Worked exercise: using r2SCAN in the unnamed plane-wave code, determine the biaxial strain in the (11-20) plane for which the in-plane stress of Ti7C3N4 (R3m) equals -4.3 GPa to within 0.9 GPa. Runs are available at -1.5, -0.75, +0.75 and +1.5 % only, so the answer must be sought among these settings.

At -1.5 % the calculation gives -9.7 GPa.

Our value is too low at this stage. Since more stretching needs more tensile stress, the next setting to try is -0.75 %, and it gives -4.7 GPa. The value is now close enough to -4.3 GPa, and no further runs are needed.